Screening of crystals that contain germanium for a target elastic constant C11

Among 13 crystals that contain germanium, a crystal with an elastic constant C11 of 216.71 GPa (tolerance 10.00 GPa) was sought. Each candidate was calculated in turn with SevenNet-l3i5 in SevenNet. Values of formation energy for all candidates, taken from previous calculations, were as follows.

| candidate | structure | formation energy (eV/atom) |
|---|---|---|
| GeSnPb2 | P3m1 | 0.16 |
| LaTaGe2O8 | I-4m2 | −2.28 |
| SiGe3Sn2 | P3m1 | 0.07 |
| GeSb2S4 | R-3m | −0.10 |
| NdFeCoGe2 | I-4m2 | −0.57 |
| ZnRu2Ge | P4/mmm | −0.10 |
| ZnGeH6 | R-3 | 0.25 |
| ZrZn2GeO6 | R3 | −2.00 |
| SiGe3 | P-4m2 | 0.00 |
| GeSnS2 | P4/mmm | −0.28 |
| Mg2TiGeO6 | R3 | −2.52 |
| LuNbGe2O8 | I-4m2 | −2.30 |
| Ni4Si3Ge | R3 | −0.37 |

Among crystals that contain germanium, earlier data showed formation energy and elastic constant C11 mostly moving in opposite directions: a higher formation energy usually meant a lower elastic constant C11. Candidates were picked accordingly. A first calculation for LaTaGe2O8 returned 274.81 GPa. Since the value exceeded the target, ZrZn2GeO6 was chosen for its higher formation energy of −2.00 eV/atom. The result was 314.92 GPa. With ZrZn2GeO6, the value moved away from the target even though the formation energy suggested otherwise. The search continued with this in mind. To bring the value down, a higher formation energy was needed. Ni4Si3Ge, at −0.37 eV/atom, was calculated and returned 219.73 GPa. This crystal matched the requirement, and the search ended after three runs.